At what thickness of a film with (010) faces would the work function of Ni2SiGe (P2_1/m) reach 4.79 eV, within 0.01 eV? Calculations with PBEsol in VASP were used to find out. Only a fixed set of settings was available for the simulations: 3.4, 5.1, 6.8 and 8.5 Å.

The search began at 6.8 Å, which gave 4.77 eV.

The first value was too low. Without knowing which way to move, we ran a second calculation at 8.5 Å, which gave 4.80 eV.

This result fell within the tolerance, so no further runs were needed. In all, the search took two runs.